Finding the strain along [111] under uniaxial stress that gives AlB3P4 (P-43m) a chosen density

For AlB3P4 (P-43m), the strain along [111] under uniaxial stress is to be found at which the density comes to 2.81 g/cm³ ± 0.01 g/cm³. Each setting is calculated with LDA in GPAW. We can perform runs at 0, +1.5, +3 and +4.5 %, but at no other settings.

Run 1 is made at 0 %. It gives 2.84 g/cm³.

The value so far is too high. Since stretching a crystal usually lowers its density, the next run moves to +3 %, which gives 2.78 g/cm³.

Assuming a straight-line dependence through the last two runs, the target would be met at about +1.5 %. At +1.5 %, the nearest available setting, the result is 2.81 g/cm³.

This value satisfies the tolerance, so the protocol stops at this point.

For reference, every run from the steps above is collected here in the order it was made.

| strain (%) | density (g/cm³) |
|---|---|
| 0 | 2.84 |
| 3 | 2.78 |
| 1.5 | 2.81 |